We seek the strain along [0001] under uniaxial stress at which Ga3InO6 (R3) has a minimum direct gap of 1.816 eV, to within 0.010 eV, and determine it with PBE calculations in VASP. For this question the available settings are -1.2, 0, +1.2 and +2.4 %, and the answer must be drawn from among them.

A first calculation at -1.2 % yields 2.032 eV. A value that is too high at the very edge of the range leaves only one side to search. Of the settings on that side, +1.2 % comes next. It gives 1.902 eV. The last two runs, joined by a straight line, point to roughly +2.8 %. At +2.4 %, the nearest available setting, the result is 1.818 eV. The target of 1.816 eV is thus met within the tolerance, and the search ends.